# Finding a crystal with a set band gap among crystals that contain indium

Candidates: 11 crystals that contain indium. Target band gap: 2.00 eV, within 0.08 eV. Method: PBE+D3(BJ) in SIESTA, one candidate at a time. Each candidate has a volume per atom from earlier calculations. These are listed below.

| candidate | structure | volume per atom (Å³) |
|---|---|---|
| AlGaInSe2S | Cm | 25.27 |
| Al2GaInO6 | R3 | 10.01 |
| GaInSb2 | R3m | 32.45 |
| ZnIn2Se4 | I-4 | 27.03 |
| InTe | P6_3/mmc | 36.08 |
| AlInCu2O4 | P-3m1 | 12.02 |
| GaInSbP | P3m1 | 27.65 |
| AlInO3 | R-3c | 10.14 |
| Al2GaInSb2As2 | Pmm2 | 27.56 |
| In2NCl | R3m | 22.48 |
| InN | wurtzite | 16.17 |

Earlier results for crystals that contain indium show a trend. Those with a larger volume per atom mostly have a smaller band gap. This guides the choice.

First up: AlInCu2O4, with a calculated band gap of 0.59 eV. The result is too low. Next is Al2GaInO6, with a smaller volume per atom (10.01 Å³). It gives 2.99 eV. By a linear estimate, the target lies near a volume per atom of 10.84 Å³. The next candidate is AlInO3 (10.14 Å³), the closest left. It gives 1.95 eV. This is the crystal that was looked for. The search took three runs.